The question here is which of 13 crystals that contain germanium has a Debye temperature of 661 K, to within 20 K. We calculate the Debye temperature for one candidate at a time with PBEsol in GPAW. We already have the volumes per atom of all the candidates from earlier work:

| candidate | volume per atom (Å³) |
|---|---|
| CsGeI2Cl (P4/mmm) | 36.3 |
| Si4GeSnC2 (I-4) | 15.8 |
| GeTe (rock salt) | 25.6 |
| Fe3GeC (Pm-3m) | 10.2 |
| GeSn (NiAs type) | 23.5 |
| SiGeSn2Se4S4 (C2) | 26.7 |
| MgGeSbAs (I2_12_12_1) | 27.6 |
| GeSn2Te2S (P3m1) | 26.8 |
| TiSi3Ge4 (P-43m) | 22.4 |
| ZrTaGe2 (R-3m) | 18.6 |
| Ge2SnO6 (C2) | 14.7 |
| Si7Ge (P-4m2) | 20.4 |
| TiGe2O6 (C2) | 15.2 |

Previous results for crystals that contain germanium point to a trend: a larger volume per atom mostly comes with a lower Debye temperature. The search follows this trend.

The search begins with GeSn, giving 170 K.

Since the value is too low, a crystal with a smaller volume per atom comes next. That is Fe3GeC, at 10.2 Å³, and it yields 657 K.

That makes this the crystal we were after, and the search is complete.